BPO4 (I-4): reaching a set volume per atom by adjusting biaxial strain in the (001) plane

This part concerns BPO4 (I-4). Using r2SCAN calculations in VASP, I search for the biaxial strain in the (001) plane at which its volume per atom is 10.645 Å³, give or take 0.020 Å³. I can only run calculations at the following settings: 0, +0.75, +1.5 and +2.25 %.

At 0 % I get 10.527 Å³. The value so far was too low. Since stretching a crystal usually gives it more volume, I moved to +1.5 %, on the side this points to, and obtained 10.754 Å³. The linear estimate from the last two runs is about +0.78 %. At +0.75 %, the nearest setting I can use, the result is 10.640 Å³. Since this is within the tolerance, no further runs were needed.